Search among 10 crystals that contain magnesium for a minimum direct gap of 0.4 eV, within 0.1 eV. Each candidate is calculated separately with TPSS, using VASP 6.6.1.

The following table lists the mean nearest-neighbour distance of each candidate, known from earlier calculations.

<table>
<tr><th>candidate</th><th>mean nearest-neighbour distance (Å)</th></tr>
<tr><td>Mg2GeSn2O8 (C2/m)</td><td>1.959</td></tr>
<tr><td>MgSO4 (I-4)</td><td>1.558</td></tr>
<tr><td>MgTiO3 (R3c)</td><td>1.911</td></tr>
<tr><td>Mg4Te3Se (P-4m2)</td><td>2.739</td></tr>
<tr><td>Rb2Mg2SbP (P4mm)</td><td>3.050</td></tr>
<tr><td>MgZnS2 (P-4m2)</td><td>2.384</td></tr>
<tr><td>MgO (P6_3/mmc)</td><td>2.024</td></tr>
<tr><td>Mg3HgSe2S2 (P3m1)</td><td>2.519</td></tr>
<tr><td>Mg2TiO4 (spinel)</td><td>1.923</td></tr>
<tr><td>Mg6Sb3As (R-3m)</td><td>2.750</td></tr>
</table>

Within crystals that contain magnesium, earlier results show that candidates with a larger mean nearest-neighbour distance mostly have a smaller minimum direct gap. The next candidate is chosen accordingly.

MgO is calculated first and gives 3.4 eV. The last result is too high, so the next candidate has a larger mean nearest-neighbour distance: Mg6Sb3As, with 2.750 Å. It gives 0.4 eV. The tolerance is met, and the search ends with this crystal.